Which of 10 crystals that contain fluorine has a minimum direct gap of 4.098 eV, within 0.100 eV? Candidates are calculated one after another with HSE06@PBE in GPAW 26.7.0. The geometries used here come from an earlier relaxation with PBE.

The mean atomic mass of each candidate is already known:

\begin{tabular}{lrr}
\hline
candidate & structure & mean atomic mass (u) \\
\hline
NaLiSb2F12 & R-3m & 31.3 \\
CaMgF4 & P4/mmm & 23.4 \\
InF3 & R-3c & 43.0 \\
Na2LiF3 & P-3m1 & 18.3 \\
K3CO3F & R-3c & 24.5 \\
NaAuF4 & I4/mcm & 49.3 \\
KNbF6 & P4\_2/mcm & 30.7 \\
Rb2SnF6 & P-3m1 & 44.8 \\
CsTlPb2F6 & R3 & 86.6 \\
NaLiBi2F12 & R-3m & 42.2 \\
\hline
\end{tabular}

Among crystals that contain fluorine, a higher mean atomic mass has mostly gone with a smaller minimum direct gap in earlier results, and the search uses this to choose.

1. Starting with NaLiBi2F12 gives 4.694 eV.
2. Too high a value calls for a higher mean atomic mass. The candidate NaAuF4, with 49.3 u, is calculated next and gives 4.117 eV.

Here the crystal that was looked for is found, and no further candidates are needed.